The target is an electron affinity of 4.216 eV for PtSnSe4 (single layer), with a tolerance of 0.005 eV. We vary the strain along the line at right angles to a shortest lattice vector under uniaxial stress and compute each setting with PBE0@PBE in GPAW 26.7.0. We first relax all structures with PBE and then run the calculations on them. Runs are possible only at -1.2, 0, +1.2 and +2.4 %, and the search therefore stays within this set.

The first run, at 0 %, gives 4.243 eV. We are above the target and do not yet know the direction, so we probe +1.2 %. The result is 4.277 eV. From a linear estimate through the last two points, the target lies at about -1.0 %. At the nearest setting, -1.2 %, we find 4.219 eV. With this result inside the tolerance around the target of 4.216 eV, the search concludes after three runs.